Calculations with MACE at the MACE-MPA-0 level are used to find the pressure at which Ba2SrSi6N2O12 (P3) has a density of 4.276 g/cm³ ± 0.050 g/cm³. No runs are provided outside the set 0, 3, 6 and 12 GPa.

Starting value: 4.032 g/cm³ at 3 GPa.

6 GPa is chosen next. The value so far is too low, and pressure raises the density. The run with 6 GPa gives 4.175 g/cm³.

Continuing in the same direction, the run at 12 GPa gives 4.416 g/cm³.

The search ends without a match. The target 4.276 g/cm³ lies between the results for the adjacent settings 6 GPa and 12 GPa, and both are outside the tolerance. 6 GPa comes closest (4.175 g/cm³). A straight line between the two results gives about 8.5 GPa.

Each run is given below, in the sequence in which it was carried out.

```
pressure (GPa)	density (g/cm³)
3	4.032
6	4.175
12	4.416
```